At what biaxial strain in the (001) plane does BAsO4 (I-4) reach a strain normal to the plane of -2.25 %, to within 0.20 %? Calculations with PET-OMat-S in UPET 0.3.1 can settle this. For this one, runs can be done at -3, -1.5, +1.5 and +3 % and nowhere in between.

A first calculation at -1.5 % comes out at 1.20 %. At this point the result is too high. The physics helps here: a crystal that is stretched in a plane usually gets thinner across it. So +1.5 % is the sensible next step, and it returns -1.21 %. A linear estimate from the last two runs says about +2.8 %. So the next run is at +3 %, the nearest available, giving -2.39 %. That is within the tolerance, so the search stops here.